**Pressure as a control of the lattice parameter c in NaZn2 (P6/mmm)**

This section locates, by PBEsol calculations in GPAW, the pressure for which the lattice parameter c of NaZn2 (P6/mmm) equals 2.5495 Å within 0.0200 Å. Calculations are available only at 0, 4, 8 and 16 GPa.

A first run at 0 GPa returns 2.9328 Å. The value so far is too high. Since pressure usually shortens the lattice parameters, the next run used 4 GPa, which gave 2.7691 Å. From the last two runs, a linear estimate puts the target at about 9.4 GPa. The closest available setting is 8 GPa, which gives 2.6773 Å. Drawing a straight line through the last two results gives about 13.6 GPa for the target. At 16 GPa, the nearest setting available, the result is 2.5559 Å. The result meets the target of 2.5495 Å within the tolerance, ending the search after four runs.